# Matching a target density in SiGe (P-3m1) through the biaxial strain in the (0001) plane

At what biaxial strain in the (0001) plane does SiGe (P-3m1) get a density of 3.87 g/cm³, within 0.01 g/cm³? Calculations with Tersoff in LAMMPS answer that. As for the grid, it covers 0, +1, +2 and +3 % and nothing in between, since no other settings could be run.

Starting at 0 %, the result is 3.93 g/cm³. Here the physics helps: stretching a crystal usually lowers its density. With the current value too high, the search moves to +1 %, giving 3.87 g/cm³. That is within tolerance of the target, so the search stops here.